**Volume per atom of TaBiO4 (I4_1/amd) as a function of strain along [001] under uniaxial stress**

For TaBiO4 (I4_1/amd), the strain along [001] under uniaxial stress is sought that gives a volume per atom of 15.245 Å³, with a tolerance of 0.009 Å³. All runs use PET-OMAD-S+D3(BJ) in UPET. Only the settings -3, -2, -1 and 0 % are available for the calculations.

First setting: 0 %. Result: 15.352 Å³. At this stage the result is too high, and stretching a crystal usually gives it more volume. Setting -2 % is therefore run next. It gives 15.239 Å³.

This meets the target of 15.245 Å³ within the tolerance, and the search stops here. By interpolation between the runs, the setting for exactly 15.245 Å³ is about -1.89 %.